For Fe3Co3Ni5Pt (Pm), we look for the strain along [001] under uniaxial stress that brings the transverse strain to 0.69 %, allowing a tolerance of 0.09 %. Each run is a calculation with PBEsol in VASP. We should keep in mind that runs can only be made at the following settings: -2.4, -1.2, +1.2 and +2.4 %.

At +2.4 %, the starting point, the result is -0.77 %. The value so far is too low. Since a crystal that is stretched in one direction usually shrinks across it, the next setting should lie on the side this indicates, and so we take +1.2 %, which gives -0.40 %.

Treating the last two runs as lying on a straight line, the target falls at about -2.3 %. At -2.4 %, the nearest available setting, we find 0.89 %. The runs at -2.4 % and +1.2 % fall on either side of the target. So -1.2 % is next, and it yields 0.42 %. No setting delivers a result within the tolerance. The target of 0.69 % is bracketed by the adjacent settings -2.4 % and -1.2 %, but neither one is close enough. We therefore report -2.4 %, with 0.89 %, as the nearest, and note that a linear estimate puts the target at about -1.9 %.